Search among crystals that contain antimony for a crystal with a set Debye temperature

Among 13 crystals that contain antimony, a crystal with a Debye temperature of 353 K, within 7 K, is sought. Candidates are calculated one after the other with PBEsol in GPAW 26.7.0. The following table lists the mean nearest-neighbour distance of the candidates, taken from earlier calculations.

| candidate | structure | mean nearest-neighbour distance (Å) |
|---|---|---|
| CsRbAgSbCl6 | F-43m | 2.8505 |
| MgZn2Al3Sb3Te3 | Cm | 2.6414 |
| KHgSb | P6_3/mmc | 3.1005 |
| Al2InSb3 | Imm2 | 2.6820 |
| CaCd2Sb2 | P-3m1 | 2.9227 |
| CuPtSb2 | P-3m1 | 2.6698 |
| KNa2Sb | Heusler | 3.3228 |
| ZnAlSbTe | R3m | 2.6231 |
| ScPdSb | half-Heusler | 2.7227 |
| CaSbAsO6 | P312 | 1.9348 |
| Al4Sb3As | I-42m | 2.5517 |
| Al4SbAs3 | I-42m | 2.4870 |
| CdSnSb2 | I-42d | 2.7956 |

Earlier results for crystals that contain antimony show that those with a larger mean nearest-neighbour distance mostly have a lower Debye temperature. This trend is used to guide the choice of candidates.

A first calculation was made for ScPdSb, giving 321 K. Since the result was too low, ZnAlSbTe was chosen next for its smaller mean nearest-neighbour distance of 2.6231 Å. A value of 251 K was obtained. The result for ZnAlSbTe moved away from the target, against the rule of thumb, so the mean nearest-neighbour distance is evidently not all that counts. The search was continued. To bring the result up, a candidate with a smaller mean nearest-neighbour distance is needed. The next calculation is for Al4Sb3As, with a mean nearest-neighbour distance of 2.5517 Å, and gives 301 K. The value is too low. The search moves to a smaller mean nearest-neighbour distance. For Al4SbAs3, with 2.4870 Å, the result is 349 K. The result matches the target, 353 K, and this crystal is accepted. The search is completed after four runs.